The question is at which pressure the volume per atom of Ag2I3 (R-3c) reaches 30.235 Å³, within 0.300 Å³. Calculations with PET-MAD-S 1.6 in UPET provide the answer. Only the settings 0, 2, 4 and 8 GPa can be examined, as the runs are restricted to these values.

The value obtained at 0 GPa, the starting point, is 32.328 Å³. Because pressure lowers the volume per atom, a result that is too high points to the side of the range where 4 GPa lies, and the run at that setting gave 28.853 Å³. According to a linear estimate from the last two runs, the target lies near 2.4 GPa. At 2 GPa, the nearest setting available, the calculation yields 30.381 Å³. This is close enough to the target of 30.235 Å³, and the search ended after three runs.